I search for the share of Ga replaced by Al that gives GaInN2 (Cm) a lattice parameter b of 3.3075 Å, within 0.0030 Å. The runs use PBEsol in VASP. The available runs cover 0, 33.3, 66.7 and 100 %, with nothing in between.

I start at 66.7 % and get 3.3149 Å. That is too high, and one run does not tell me which way to go, so I make a second run at 33.3 %. It gives 3.3303 Å.

Wrong direction, so 100 %, on the other side, is next. It gives 3.3017 Å. Although 3.3075 Å falls between the results for the neighbouring settings 66.7 % and 100 %, neither of them comes within the tolerance, so the search ends without a match. Of the two, 100 % comes closest with 3.3017 Å, and interpolating linearly between them puts the target near 85 %.